At which pressure does the band gap of Sc2AlGaO6 (P-6m2) reach 3.67 eV, within 0.02 eV? Calculations with RPBE in VASP are used to answer this. Before these calculations, all structures were relaxed with LDA. Calculations are available at 0, 4, 8, 12 and 16 GPa and at no other settings.

Starting at 0 GPa gives a value of 3.55 eV.

Too low a value from the first run, made at the end of the available range, leaves only one direction open. The next run therefore uses 4 GPa and gives 3.68 eV.

This lies within the tolerance of the target, and the search ends after two runs.